The question addressed here is which share of Ti replaced by Hf gives TiSi2 (Fddd) a lattice parameter b of 8.5497 Å, with a tolerance of 0.0200 Å. The answer is obtained from PBE calculations in VASP 6.6.1. Runs can be carried out at 0, 25, 50, 75 and 100 % only.

The search begins at 100 %, where the result is 8.6240 Å. At the extreme setting used first, the computed value is too high. The remaining settings lie on a single side, and 50 % is taken next. It gives 8.4692 Å. A linear estimate based on the last two results places the target near 76 %. The run is made at the closest available setting, 75 %, and yields 8.5451 Å. The result matches the target within the tolerance, and the workflow stops after three runs.